Which of 12 crystals with the antifluorite structure has a band gap of 5.0 eV, within 0.1 eV? To find out, the band gap was calculated for one candidate after another with PBE in FLEUR. All structures had first been relaxed with PBEsol, and these relaxed structures were then used for the calculations.

For each candidate, the known mean atomic mass is shown in the table below.

```
candidate  mean atomic mass (u)
K2S                       36.75
Rb2O                      62.31
Na2Te                     57.86
Li2O                       9.96
K2Pt                      91.09
Ga2Hg                    113.35
In2Cu                     97.73
Ga2Au                    112.14
Rb2Te                     99.51
Li2Te                     47.16
K2Te                      68.60
Ti2Co                     51.56
```

Among crystals with the antifluorite structure, previous results show that the band gap is mostly smaller where the mean atomic mass is higher, so the choice was guided by the mean atomic mass.

The first candidate is K2Te, and its band gap comes out as 2.3 eV.

The result falls short of the target, so Li2O was chosen for its lower mean atomic mass (9.96 u). It gives 5.0 eV.

This is close enough to 5.0 eV to meet the tolerance, so this crystal is the one that was wanted.